### Screening crystals that contain gallium for a target formation energy

To find which of 13 crystals that contain gallium came to a formation energy of -0.30 eV/atom, within 0.03 eV/atom, candidates were calculated singly in UPET with PET-OMAD-S.

The volume per atom of each candidate, known from earlier calculations, was as follows.

```
candidate   structure  volume per atom (Å³)
GaAlSb2          R-3m                23.160
GaIn3Te4         I422                29.423
Ga4InBN6           Cm                11.057
Al3GaIn2N6       P31m                12.210
Al2Ga3BN6        P3m1                10.197
GaIn3As3P          Pm                26.097
GaIn3Sb3As       Amm2                31.540
Ga2AsP           P3m1                21.361
GaIn2Se3        P-3m1                23.275
AlGaInSb3          P1                30.591
GaIn3As4          R3m                26.905
Zr2Al3Ga3       I-4m2                16.722
Ga3InSbP3        Pmm2                23.227
```

The choice of candidates followed earlier results for crystals that contain gallium, in which a larger volume per atom mostly came with a higher formation energy.

For the first candidate, GaIn3As4, the result was -0.21 eV/atom.

Since the value exceeded the target, the next candidate was GaIn2Se3, with a smaller volume per atom of 23.275 Å³. Its result was -0.42 eV/atom.

A linear estimate from the last two results placed the target near a volume per atom of 25.349 Å³. The closest candidate left was GaIn3As3P, with 26.097 Å³, which gave -0.22 eV/atom.

The search stopped at this point. Its guiding rule, applied to the results obtained so far, pointed to a volume per atom between 23.275 Å³ and 26.097 Å³. No untried candidate had a volume per atom in that interval. The nearest value found was -0.22 eV/atom, for GaIn3As3P.